The aim is to find the pressure at which CoSi2 (fluorite) has a mean nearest-neighbour distance of 2.2756 Å, to within 0.0020 Å. Calculations were performed with PBE using the unnamed code. The search is restricted to the computed settings, namely 0, 3, 6 and 12 GPa.

The first run, at 6 GPa, gives 2.2968 Å. As pressure usually brings the atoms closer together, and the value obtained so far was too high, the search continued with 12 GPa. The result was 2.2759 Å. The result is close enough to 2.2756 Å, so no further runs are needed. The search took two runs.